# The biaxial strain in the (0001) plane at which In3Au2Pd (R3m) reaches a target volume per atom

This section searches for the biaxial strain in the (0001) plane that brings the volume per atom of In3Au2Pd (R3m) to 23.05 Å³, within 0.01 Å³. All runs use PBE in VASP 6.6.1. For this question, the available settings are 0, +0.5, +1 and +1.5 %, and we cannot compute any values in between.

At +1 %, our first run yields 23.23 Å³. The current value is too high, and stretching a crystal usually gives it more volume. The next setting is therefore +0.5 %. It returns 23.14 Å³.

Drawing a straight line through the last two results, we place the target at about 0.00 %. At 0 %, the nearest setting we can use, the result is 23.05 Å³. Since the value is within the tolerance, the search ends.

Here are all the runs described above, listed from first to last:

```
strain (%),volume per atom (Å³)
1,23.23
0.5,23.14
0,23.05
```